In this example we ask at which strain along [001] under uniaxial stress the band gap of Al3Ga4InN8 (Cm) reaches 1.660 eV, within 0.009 eV. We answer the question with calculations using PBE in ABINIT. It should be kept in mind that runs are possible at 0, +1, +2 and +3 % and at no other settings.

The first run, at 0 %, gives 1.783 eV. Since the first run sat at the edge of the available settings and its value was too high, the remaining settings all lie on one side. Of these, +1 % is tried next and gives 1.726 eV.

A linear estimate from the last two runs places the target near +2.2 %. The closest setting we can use is +2 %, and there the result is 1.666 eV. With this result the target is met within the tolerance. In total the search required three runs.